The task is to find, among 12 crystals that contain gold, one whose formation energy is -1.98 eV/atom within 0.09 eV/atom. Calculations use PBE+U in VASP, one crystal at a time. Earlier calculations give the following volume per atom for the candidates.

| candidate | structure | volume per atom (Å³) |
|---|---|---|
| EuTmAu8B2 | P6/mmm | 18.66 |
| Ca2GdAu14Sb | P3m1 | 20.60 |
| Hf2MnAu2F14 | C2/m | 15.73 |
| SrV4Au3O12 | P-1 | 11.38 |
| Gd2Ga7Au | P4mm | 20.06 |
| GdAu3Pb6 | Cmcm | 28.67 |
| KFeAuF5 | Imma | 17.52 |
| Mn2Au2OF6 | Fd-3m | 14.00 |
| V2AgAuO4 | Ama2 | 13.00 |
| Gd2Cu4Au2As5 | I4/mmm | 18.73 |
| Gd3Ni2Au | Pnma | 22.23 |
| GdAu2Sb2 | P2_1/m | 25.22 |

Guide for crystals that contain gold, from earlier results: a larger volume per atom mostly comes with a higher formation energy.

Calculated first, V2AgAuO4 has a formation energy of -1.74 eV/atom. That is too high, so a crystal with a smaller volume per atom is next: SrV4Au3O12, at 11.38 Å³. It gives -1.92 eV/atom. This is the crystal that was sought, and the search ends.